This section determines which biaxial strain in the (001) plane brings the volume per atom of MnFeNiPt (Pmm2) to 12.993 Å³ within 0.010 Å³, using PBE in the unnamed plane-wave code. Calculations are available only at -1.5, -1, -0.5 and 0 %.

The first run, at 0 %, gives 13.200 Å³.

It is known that stretching a crystal usually gives it more volume. Given a result that is too high, the search continued with −0.5 %, which gave 13.130 Å³.

A straight line through the last two runs reaches the target at about −1.48 %. The nearest available setting is −1.5 %, which gives 12.997 Å³.

This meets the target 12.993 Å³ within the tolerance, and no further run is needed.

All runs described in this section are collected in the following table, in the order in which they were performed.

<table>
<tr><th>strain (%)</th><th>volume per atom (Å³)</th></tr>
<tr><td>0</td><td>13.200</td></tr>
<tr><td>−0.5</td><td>13.130</td></tr>
<tr><td>−1.5</td><td>12.997</td></tr>
</table>